## Reaching a wanted band gap in GaP (zinc blende): a scan of the shear strain between [001] and [110]

Using HSE06 in VASP 6.6.1, we search for the shear strain between [001] and [110] that gives GaP (zinc blende) a band gap of 1.974 eV, within 0.020 eV. The calculations used crystal structures that had been relaxed beforehand with r2SCAN. At settings other than 0, +1.5, +3 and +4.5 %, no runs could be done.

The search begins at 0 %, and the result there is 2.281 eV. With the first run at the limit of the range and its value too high, only the settings on the far side were left to try. +3 % came next and gave 2.106 eV. A linear estimate based on the last two runs points to about +5.3 %. We therefore run at +4.5 %, the closest available setting, and obtain 1.973 eV. The result lies close enough to 1.974 eV to count as a match, and the search stopped here.